**Finding the pressure that gives HgF2 (fluorite) the wanted minimum optical phonon frequency**

We're searching for the pressure that gives HgF2 (fluorite) a minimum optical phonon frequency of 216 cm⁻¹, plus or minus 3 cm⁻¹, by running PBEsol in Quantum ESPRESSO at several settings. The set of possible runs is limited to 0, 2.5, 5 and 10 GPa.

The first run, at 0 GPa, gives 187 cm⁻¹. So the opening run was at the edge of the range, and it gave too low a value. There is no room to go further out, which means every remaining candidate is on one side. We take 2.5 GPa next and get 202 cm⁻¹. If we draw a straight line through the last two runs, it reaches the target at about 4.8 GPa. The nearest setting we can use is 5 GPa, and that gives 215 cm⁻¹. So the result falls within the tolerance, and the search is finished after three runs.